## Finding the pressure that gives InCd2SbO2 (I4/mmm) a wanted lattice parameter c

The task is to find the pressure at which the lattice parameter c of InCd2SbO2 (I4/mmm) reaches 11.4769 Å, within 0.0300 Å. We answer it with PBEsol calculations in VASP 6.6.1. Here the available settings are 0, 2.5, 5 and 7.5 GPa, and results exist for no others.

We begin at 0 GPa and obtain 11.7387 Å. The result up to now is too high. It is known that pressure usually shortens the lattice parameters, so the setting should be changed in that sense, and we therefore try 2.5 GPa, obtaining 11.5516 Å. Since the last step helped without reaching the target, we continue in the same direction to 5 GPa. The result is 11.3810 Å. Since no further setting lies between 2.5 GPa and 5 GPa, and neither of their results is within the tolerance of the target, no setting satisfies the condition. The closest is 2.5 GPa, which gives 11.5516 Å. Linear interpolation between the two results suggests that 11.4769 Å would be met at about 3.6 GPa.